## Matching a target minimum optical phonon frequency within crystals with the half-Heusler structure

Among 10 crystals with the half-Heusler structure, you look for a minimum optical phonon frequency of 176.1 cm⁻¹, with a tolerance of 4.0 cm⁻¹. The calculations run one by one in GPAW 26.7.0 with PBE.

The following table shows, for each candidate, the mean nearest-neighbour distance that earlier calculations report.

| candidate | mean nearest-neighbour distance (Å) |
|---|---|
| LiZnP | 2.49 |
| PdPtSi | 2.49 |
| LiZnN | 2.14 |
| LiMgSn | 2.78 |
| VFeSb | 2.51 |
| TiNiSn | 2.57 |
| AlCuPt | 2.54 |
| KInSn | 3.23 |
| LiMgHg | 2.78 |
| MnNiSb | 2.56 |

For crystals with the half-Heusler structure, previous calculations show that mean nearest-neighbour distance and minimum optical phonon frequency mostly move in opposite directions. A larger mean nearest-neighbour distance thus points to a lower minimum optical phonon frequency, and we choose accordingly.

The first candidate is LiMgHg, and its minimum optical phonon frequency comes out as 119.5 cm⁻¹. Since the value falls short of the target, AlCuPt comes next, with a smaller mean nearest-neighbour distance of 2.54 Å. It gives 175.2 cm⁻¹. That matches the target of 176.1 cm⁻¹, and the search ends after two runs.